### A target linear thermal expansion coefficient at 300 K among crystals of the Cu3Au type

We look for a linear thermal expansion coefficient at 300 K of 7 ×10⁻⁶/K, within 1 ×10⁻⁶/K, among 11 crystals of the Cu3Au type. The candidates are calculated one after the other with PBEsol, run in VASP.

Before we begin, it helps to see what is known. Earlier calculations give the following Debye temperatures for the candidates.

| candidate | elastic Debye temperature (K) |
|---|---|
| InCu3 | 299 |
| AgAu3 | 175 |
| YSn3 | 194 |
| LiPt3 | 326 |
| CuPd3 | 322 |
| Pd3Rh | 348 |
| SrCa3 | 183 |
| Ir3Ru | 484 |
| Pd3Pb | 269 |
| LaPb3 | 161 |
| CdAu3 | 155 |

For crystals of the Cu3Au type, earlier results suggest a pattern. Where the Debye temperature is higher, the linear thermal expansion coefficient at 300 K is mostly smaller. We let this guide the search. The search opens with Pd3Pb, whose linear thermal expansion coefficient at 300 K turns out to be 13 ×10⁻⁶/K. Too high. To bring the value down, we move to a higher Debye temperature. The next candidate is Pd3Rh with 348 K, and it gives 10 ×10⁻⁶/K. The value is above the target. We therefore choose Ir3Ru, which has a higher Debye temperature of 484 K, and obtain 6 ×10⁻⁶/K. That is close enough to 7 ×10⁻⁶/K, and the search ends with this crystal.